Target: a minimum direct gap of 1.862 eV for Ge3N4 (P6_3/m), within 0.005 eV. Variable: strain along [0001] under uniaxial stress. Method: PBE in Quantum ESPRESSO. Runs can be made only at 0, +0.8, +1.6 and +2.4 %. Settings in between cannot be run.

At +2.4 %, the first run gives 1.794 eV. The first run used a setting at one end of the range. Its result was too low. Only settings on one side remain. The next run uses +1.6 % and gives 1.833 eV. From the last two runs, a straight line puts the target at about +1.01 %. At +0.8 % the value is 1.865 eV. The result is close enough to the target 1.862 eV. No further run is needed.

The table lists all runs described above, in the order they were made.

| strain (%) | minimum direct gap (eV) |
|---|---|
| 2.4 | 1.794 |
| 1.6 | 1.833 |
| 0.8 | 1.865 |